Search over biaxial strain in the (001) plane for a target maximum zone-centre phonon frequency without LO shift in AgAu2 (Immm)

Calculations with PBEsol in VASP 6.6.1 are used to find the biaxial strain in the (001) plane at which the maximum zone-centre phonon frequency without LO shift of AgAu2 (Immm) equals 157.2 cm⁻¹ to within 0.7 cm⁻¹. Runs can only be made at the following settings: -4.5, -3, -1.5 and 0 %.

The first run, at 0 %, gives 142.7 cm⁻¹. Setting -3 % was chosen next. The first run, at the end of the available range, had given a value below the target, which leaves only settings on one side. The run with -3 % gives 154.8 cm⁻¹. The value moved toward the target without reaching it. A run further on, at -4.5 %, yields 157.3 cm⁻¹. This agrees with the target within tolerance, which ends the search.